### A crystal with a set electron affinity, sought among films with (110) faces

A search is made among 9 films with (110) faces for an electron affinity of 3.74 eV, within 0.10 eV. One candidate at a time is calculated, with WC in SIESTA.

Values of mean nearest-neighbour distance from earlier calculations are given for each candidate in the table below.

| candidate | crystal structure | film | mean nearest-neighbour distance (Å) |
|---|---|---|---|
| YVO4(110) | I4_1/amd | 7.5 Å | 1.807 |
| K2IBr(110) | P4/mmm | 14.8 Å | 3.441 |
| CdO(110) | – | 9 Å, Cd at the surface | 2.149 |
| BaCdTe2(110) | – | 10 Å, Cd at the surface | 3.077 |
| ScInN2(110) | P4/mmm | 9.1 Å | 2.222 |
| InBi(110) | zinc blende | 9.7 Å | 2.918 |
| BaTe(110) | – | 10 Å, Ba at the surface | 3.352 |
| CuInS2(110) | I-42d | 7.9 Å | 2.306 |
| GaAs(110) | zinc blende | 4.0 Å | 2.419 |

Previous results for films with (110) faces indicate that a larger mean nearest-neighbour distance mostly comes with a smaller electron affinity. Candidates were chosen with this in mind. First candidate: GaAs(110). Result: 3.54 eV. The result is too low, so a crystal with a smaller mean nearest-neighbour distance is taken next: ScInN2(110), with 2.222 Å. It gives 3.74 eV. This crystal matches the target, so the search is stopped. Total: two runs.